### A target maximum gap near the Fermi level among point defects in crystals that contain tin

Below, 9 point defects in crystals that contain tin are examined one at a time until one has a maximum gap near the Fermi level within 0.05 eV of 0.28 eV. Each maximum gap near the Fermi level is calculated with PBE in the unnamed code.

For each candidate, the distance to the site's neighbours from earlier calculations is as follows.

```
candidate  crystal structure                                                              defect  mean distance to neighbours (Å)
ZnSnO3                  C2/m                                          Ga-doped, cell of 30 atoms                            1.904
Si7Ge8Sn                  Cm                                          Al-doped, cell of 32 atoms                            2.477
CdSnF6                   R-3  Sb-doped, +3% biaxial strain in the (0001) plane, cell of 32 atoms                            2.044
MgCdSn2O6                 R3                                          Bi-doped, cell of 40 atoms                            2.252
Ti3Sn3N8                 P-6                                                             6.25% C                            2.013
ZrSn3S8                 R-3m                                           I-doped, cell of 48 atoms                            3.052
ZrPdSn          half-Heusler                                          Al-doped, cell of 24 atoms                            2.704
SnPbSeS                  R3m                                                             14.3% N                            2.844
ScAuSn          half-Heusler                                          Hf-doped, cell of 24 atoms                            2.797
```

Among point defects in crystals that contain tin, a larger distance to the site's neighbours has mostly gone with a smaller maximum gap near the Fermi level in earlier results. We use this to pick the next candidate.

The first candidate is Bi-doped MgCdSn2O6, whose maximum gap near the Fermi level comes out at 0.74 eV.

The value is too high, which points to a larger distance to the site's neighbours. The next choice, Al-doped Si7Ge8Sn at 2.477 Å, yields 0.28 eV.

The search therefore ends with this crystal.